Which of 14 crystals that contain tantalum has a density of 13.609 g/cm³, within 0.300 g/cm³? The density is calculated with LDA in VASP 6.6.1, one candidate at a time.

The mean atomic mass of each candidate is already known and is listed below.

\begin{tabular}{lrr}
\hline
candidate & structure & mean atomic mass (u) \\
\hline
TaMoB4 & Pmmm & 53.4 \\
TaS & NiAs type & 106.5 \\
TaNb3Co8 & P-4m2 & 77.6 \\
Ta2Nb5WC2N6 & I4mm & 69.9 \\
TaNbSi2 & Pmmm & 82.5 \\
TaW2N3 & P-6m2 & 98.4 \\
NaTaS3 & cubic perovskite & 60.0 \\
Hf2TaWO8 & Cmmm & 70.8 \\
TaNb5N6 & Cm & 60.8 \\
NaTaS2O & P4/mmm & 56.8 \\
HfTaNb2N4 & Pmm2 & 75.2 \\
Ti2TaC3 & Immm & 52.1 \\
Ta3Nb4W & Pmmm & 137.3 \\
TaNbH2O6 & R32 & 37.2 \\
\hline
\end{tabular}

Previous results for crystals that contain tantalum point to a simple pattern. Where the mean atomic mass is higher, the density is mostly higher as well, and the search follows that. For the first candidate, TaMoB4, the calculated density is 10.162 g/cm³. Too low, so the next pick has a higher mean atomic mass. That is TaNbSi2, at 82.5 u, and it comes out at 9.014 g/cm³. The result for TaNbSi2 moved away from the target, against the rule of thumb, so mean atomic mass is not all that counts. The search goes on. Since the value falls short, we turn to TaS, with a higher mean atomic mass of 106.5 u. The result is 11.952 g/cm³. Below target. Next is Ta3Nb4W, chosen for its higher mean atomic mass (137.3 u), and it gives 13.448 g/cm³. This is the crystal we were looking for, found after four runs.